To find which of 13 crystals that contain aluminium has a shear modulus of 40.1 GPa within 3.0 GPa, candidates are calculated one at a time with PET-OMAD-S in UPET 0.3.1. The following values of formation energy come from earlier calculations on the candidates.

| candidate | formation energy (eV/atom) |
|---|---|
| TaAlSiC (R3m) | −0.229 |
| AlIn2Sb2N (I-4m2) | 0.138 |
| AlCuAg (half-Heusler) | 0.109 |
| YVAl6 (Cmmm) | −0.240 |
| AlGa2Bi3 (P-3m1) | 0.133 |
| ScAl2BiN4 (R-3m) | −0.853 |
| Al4GaIn5As6P4 (Pm) | −0.304 |
| AlCuRh2 (P4/mmm) | −0.516 |
| AlGa2As2P (Cm) | −0.379 |
| AlGa2BAs4 (P3m1) | −0.108 |
| BaSrAlGa3 (P3m1) | −0.421 |
| AlSn2N (P6_3/mmc) | 0.323 |
| AlIn4As3P2 (C2) | −0.255 |

Among crystals that contain aluminium, a higher formation energy has mostly gone with a lower shear modulus in earlier results, and the search uses this as a guide. The calculation for AlCuRh2, the first candidate, gives 81.9 GPa. The result is above the target. The next candidate, AlGa2BAs4, has a higher formation energy of −0.108 eV/atom and gives 41.9 GPa. This is the crystal the search was looking for, found after two runs.